The target is a minimum direct gap of 3.82 eV (within 0.01 eV) for AlN (wurtzite). Calculations with PBEsol in VASP locate the required biaxial strain in the (11-20) plane. The accessible settings are limited to 0, +0.8, +1.6 and +2.4 %.

Starting from 0 %, the result is 4.11 eV. Here the first setting, taken from one end of the range, gave too high a result. Consequently, the search moves to +0.8 %, which gives 4.05 eV. Further along, at +1.6 %, the result is 3.97 eV. Following a straight line through the latest pair of runs points to roughly +3.10 %. The calculation at +2.4 % returns 3.82 eV. The result agrees with the target of 3.82 eV within the tolerance, and the search is complete.

In order of execution, the calculations discussed above are as follows.

```
strain (%)  minimum direct gap (eV)
0                              4.11
0.8                            4.05
1.6                            3.97
2.4                            3.82
```